Using VASP 6.6.1 with PBE0, we calculate the band gap of 15 crystals that contain mercury, one at a time, until one reaches 2.76 eV within 0.08 eV. All structures had been relaxed with r2SCAN before these calculations.

We list the known mean atomic mass for each candidate here.

```
candidate,structure,mean atomic mass (u)
MgHgSe2,P3m1,95.7
CdHgTeS,Pmm2,118.2
Cu2HgSiTe4,Ama2,108.3
Cd3HgPb2Te4Se2,Cm,135.0
Mg2BeCd2HgTe6,Pm,104.1
TiHg4GeSe8,C2,111.0
Hg6Se5S,R3,135.9
Mg2BeCd2HgSe6,Pm,79.7
CdHg3S4,R3m,105.3
Cd5HgSeS5,P31m,83.5
Mg2BeCd2HgS6,Pm,56.3
Cu2HgSiTe4,Aem2,108.3
Hg4Te2SeS,P3m1,146.1
Mg2ZnCd2HgTe6,C2,108.8
TiHg2Se4,I-4,109.3
```

For crystals that contain mercury, earlier results suggest that the band gap is mostly smaller where the mean atomic mass is higher, and the search follows this trend.

Cu2HgSiTe4 (Ama2) comes first, and its band gap is 1.48 eV. The value is too low, and Mg2BeCd2HgSe6, having a lower mean atomic mass of 79.7 u, is therefore examined. It gives 2.75 eV. This is the crystal we were after, which completes the search.